For InGaZnO4 (R3m), I want to know at which biaxial strain in the (10-10) plane the minimum direct gap equals 1.065 eV to within 0.006 eV. I run VASP 6.6.1 with PBEsol at a series of settings to find out. I have set up calculations at 0, +0.5, +1 and +1.5 % only. Settings between these values are not possible.

My first calculation was at 0 %. The result is 1.149 eV. Since the first value, taken at one end of the available settings, was too high, the remaining candidates all lie on a single side. Next comes +0.5 %, and it gives 1.106 eV. A straight line through the last two runs reaches the target at about +0.98 %. The nearest available setting is +1 %, which gives 1.064 eV. This is within the tolerance, so I stopped the search after three runs.

The runs described in this report are summarised below in the order they were made.

| strain (%) | minimum direct gap (eV) |
|---|---|
| 0 | 1.149 |
| 0.5 | 1.106 |
| 1 | 1.064 |